Strain along [100] under uniaxial stress as a handle on the volume per atom of PtRhPb4 (Cmme)

Here's the question: at which strain along [100] under uniaxial stress does the volume per atom of PtRhPb4 (Cmme) reach 23.84 Å³, to within 0.01 Å³? We answer it with MACE-MPA-0 calculations in MACE. Before guessing, remember that the setting can only be -1, 0, +1 and +2 %, because those are the runs we are able to do.

Our first run is at 0 %, and it returns 23.67 Å³.

Here is the reasoning. The value is too low, and stretching a crystal usually gives it more volume. Following that, we pick +2 % and get 23.84 Å³.

Close enough to 23.84 Å³, and the search ends after two runs.